You wanted to know which of the 11 crystals that contain magnesium has an effective hole mass of 1.425 mₑ, within 0.070 mₑ. Since the effective hole mass has to be calculated for one candidate at a time, I ran them one after another with mBJ in VASP. The geometries come from an earlier relaxation with PBE, not from these calculations. Earlier calculations give the minimum direct gap for every candidate, and I have collected these in the following table.

| candidate | structure | minimum direct gap (eV) |
|---|---|---|
| Mg3Zn4CdO8 | Pm | 3.0 |
| RbMg2BO3F2 | R32 | 8.6 |
| MgSiP2 | I-42d | 2.2 |
| MgTa2SnO8 | Amm2 | 3.6 |
| Mg2GeSnN4 | Pc | 3.0 |
| Mg2ZnCdS4 | I-42m | 3.7 |
| MgZn6O7 | Imm2 | 2.7 |
| MgGeSn2O6 | R3 | 2.8 |
| Mg2TiGeO6 | R3 | 4.4 |
| MgSi2GeO6 | R3 | 5.6 |
| Mg2HgAsP | P3m1 | 0.4 |

The choice was guided by earlier results for crystals that contain magnesium, where those with a larger minimum direct gap mostly also have a larger effective hole mass.

1. The first candidate was Mg2HgAsP, with an effective hole mass of 0.269 mₑ.
2. Since the result was below the target, I moved to MgSiP2, with a larger minimum direct gap of 2.2 eV, and got 0.432 mₑ.
3. Being too low, the result pointed to a crystal with a larger minimum direct gap. That was Mg2ZnCdS4, at 3.7 eV, with a result of 0.732 mₑ.
4. This was too low, which called for a larger minimum direct gap. I chose Mg2TiGeO6 at 4.4 eV, and the result was 1.998 mₑ.

No match turned up. Based on the rule behind the search and on what we have so far, the minimum direct gap of the crystal we are after ought to lie between 3.7 eV and 4.4 eV. The untried candidates all fall outside that range, so the search stops here, with Mg2TiGeO6 at 1.998 mₑ as the closest result.